At which biaxial strain in the (001) plane does the mean nearest-neighbour distance of In2Cu2SnSb (P-4m2) come to 2.8096 Å, within 0.0030 Å? Runs with SevenNet-0 in SevenNet were made to find out. The set of settings was fixed in advance at 0, +1.5, +3 and +4.5 %, so runs could be made at these values only.

A first run at 0 % gave 2.8013 Å. With the value so far too low, the search moved to the side indicated by the physics, because stretching a crystal usually moves its atoms apart. The run at +3 % gave 2.8325 Å. The last two runs, joined by a straight line, met the target near +0.8 %. The next run used +1.5 %, as near as was available, and gave 2.8159 Å. Neither 0 % nor +1.5 %, adjacent among the available settings, gave a result within the tolerance, although 2.8096 Å lay between their results. Interpolating linearly between the two suggested about +0.9 %. The better result came from +1.5 %, with 2.8159 Å.